Here the task is to pick, out of 11 crystals that contain aluminium, one whose minimum direct gap is 2.2 eV, within 0.1 eV. Each candidate is run separately with MS2 in GPAW. Structures came from an earlier relaxation with r2SCAN.

The mean atomic mass is already known for every candidate, as listed below.

| candidate | structure | mean atomic mass (u) |
|---|---|---|
| YAlBN3 | P3m1 | 28.1 |
| AlGa4InP6 | P3m1 | 50.5 |
| Al3Ga3Sb4As2 | Pmm2 | 77.2 |
| AlGa4InN6 | P3m1 | 42.1 |
| Al5InN6 | P4/mmm | 27.8 |
| AlIn2BN4 | Pm | 40.4 |
| AlGaCu2O4 | C2/m | 36.0 |
| Al4SbP3 | Amm2 | 40.3 |
| SrHfAl2O6 | P4/mmm | 41.6 |
| Al3GaIn2As6 | P3m1 | 69.2 |
| AlGa4InAs6 | P3m1 | 72.5 |

To pick the next candidate, it helps that earlier results for crystals that contain aluminium show the minimum direct gap mostly falling as the mean atomic mass rises: a higher mean atomic mass tends to mean a smaller minimum direct gap.

Starting with Al5InN6, the result is 3.9 eV. With the last result too high, AlGa4InP6 follows (mean atomic mass 50.5 u, which is higher), and it gives 1.5 eV. A straight line through the last two results puts the target at a mean atomic mass of about 43.9 u. Of those left, AlGa4InN6 comes nearest (42.1 u), and it gives 0.9 eV. Here AlGa4InN6 breaks the rule of thumb, moving away from the target, so more than mean atomic mass matters. With the last result too low, AlGaCu2O4 follows (mean atomic mass 36.0 u, which is lower), and it gives 1.5 eV. From a linear estimate, the target should be near a mean atomic mass of 28.9 u. Among the remaining crystals, YAlBN3 (28.1 u) is closest and gives 2.2 eV. With that, the search is over, since this crystal meets the target within tolerance.